Calculations with GFN1-xTB, carried out in tblite, are used to find the pressure at which GaAlAs2 (P-4m2) has a lattice parameter c of 5.5633 Å, to within 0.0040 Å. At settings other than 0, 1, 2 and 3 GPa, no runs could be done.

Starting at 0 GPa, one obtains 5.6467 Å.

It is known that pressure usually shortens the lattice parameters. With the current value too high, the search therefore moves to 1 GPa, where the result is 5.6156 Å.

A linear estimate from the last two results places the target near 2.7 GPa. The run is made at 3 GPa, the closest available setting, and yields 5.5610 Å.

This result is close enough to the target of 5.5633 Å, so the search stops here, after three runs in total.